## Finding the right pressure for a chosen mean nearest-neighbour distance in Al (fcc)

At which pressure does the mean nearest-neighbour distance of Al (fcc) reach 2.7110 Å, within 0.0080 Å? Calculations with PBEsol in ABINIT can answer this. Runs were possible at a fixed set of settings only. These were 0, 5, 10, 15 and 20 GPa.

At 0 GPa, the calculation gives 2.8371 Å. The search tries 5 GPa next and gets 2.7872 Å. The reason for this choice is simple. The value was too high, and pressure usually brings the atoms closer together.

We keep going the same way, to 10 GPa. That gives 2.7475 Å. A linear estimate puts the target at roughly 14.6 GPa. We try 15 GPa, the nearest setting, and get 2.7140 Å. This is close enough to the target of 2.7110 Å. The search stops after four runs.

For reference, the table shows each run from the search above, in the order they were made.

| pressure (GPa) | mean nearest-neighbour distance (Å) |
|---|---|
| 0 | 2.8371 |
| 5 | 2.7872 |
| 10 | 2.7475 |
| 15 | 2.7140 |